Determination of the pressure that gave TiN (rock salt) the wanted density

For TiN (rock salt), the pressure was sought at which the density equalled 5.45 g/cm³ to within 0.01 g/cm³. All runs used MEAM in LAMMPS. No runs could be made outside the settings 0, 1.5, 3 and 4.5 GPa.

At 0 GPa, the initial run yielded 5.40 g/cm³. It was known that pressure raises the density. As the current value was too low, the search moved to 1.5 GPa, which gave 5.42 g/cm³. The last step went the right way but not far enough, so the next run was at 4.5 GPa. It gave 5.48 g/cm³. The last two runs, joined by a straight line, indicated about 3.0 GPa. At 3 GPa, the closest available, the result was 5.45 g/cm³. The target of 5.45 g/cm³ was met at 3 GPa, with 5.45 g/cm³, after four runs.

All runs from the steps above were collected in the table below, earliest first.

\begin{tabular}{lr}
\hline
pressure (GPa) & density (g/cm³) \\
\hline
0 & 5.40 \\
1.5 & 5.42 \\
4.5 & 5.48 \\
3 & 5.45 \\
\hline
\end{tabular}